This section searches 13 crystals of space group Fm-3m for a band gap of 1.321 eV within 0.100 eV, calculating one candidate after another with r2SCAN in GPAW 26.7.0. The formation energy of each candidate is known from earlier calculations and is listed below.

| candidate | formation energy (eV/atom) |
|---|---|
| Mg2FeCl6 | −1.06 |
| K2PtBr6 | −1.28 |
| K3LaCl6 | −2.35 |
| NaLaZr2O6 | −3.35 |
| KZr2AlO6 | −2.42 |
| Cs2PbClF6 | −2.19 |
| Cs2AgSbCl6 | −1.52 |
| Ba2ScNbS6 | −1.94 |
| Ba2ScNbO6 | −3.42 |
| Pt7Sb | −0.11 |
| Rb2AgBiCl6 | −1.53 |
| Cs2AuSbCl6 | −1.39 |
| BaSrSn6 | −0.34 |

Among crystals of space group Fm-3m, a higher formation energy has in earlier results mostly gone with a smaller band gap. The choice of candidates follows this rule.

Run 1: K3LaCl6, 5.231 eV.

Too high. Next: Pt7Sb, with a higher formation energy (−0.11 eV/atom). Result: 0.000 eV.

A linear estimate gives about −0.68 eV/atom for the formation energy required. Among the candidates not yet calculated, BaSrSn6 is closest at −0.34 eV/atom. Its result is 0.000 eV.

Too low. Next: K2PtBr6, with a lower formation energy (−1.28 eV/atom). Result: 1.309 eV.

The tolerance is met, and this crystal is the one looked for. The search took four runs.